Finding the share of Au replaced by Pd that gives Au (fcc) a set lattice parameter a

The lattice parameter a of Au (fcc) depends on the share of Au replaced by Pd. We look for the setting that gives 3.9866 Å, within 0.0100 Å. Each run uses PBEsol in SIESTA. We restrict the search to the settings we can compute, which are 0, 25, 50, 75 and 100 %.

We start at 75 %. The result is 3.9255 Å. The result lies too low. A single run cannot show the trend. We test 50 % and get 3.9807 Å. This lies within the tolerance of the target, so the search ends.